### Adjusting biaxial strain in the (0001) plane to reach a target mean nearest-neighbour distance in MgSe (wurtzite)

Goal: find the biaxial strain in the (0001) plane at which the mean nearest-neighbour distance of MgSe (wurtzite) equals 2.5888 Å to within 0.0020 Å. Method: PBE calculations in SIESTA. Runs can be done at -2, -1, 0, +1 and +2 %, and at no other setting.

The first run, at +1 %, gives 2.6218 Å. The next run uses 0 % and gives 2.6126 Å. This choice follows from two facts: the value so far is too high, and stretching a crystal usually moves its atoms apart. The linear estimate from the last two runs is about −2.6 %. At −2 %, the nearest available setting, the result is 2.5889 Å. The result meets the target of 2.5888 Å within the tolerance. The search stops here.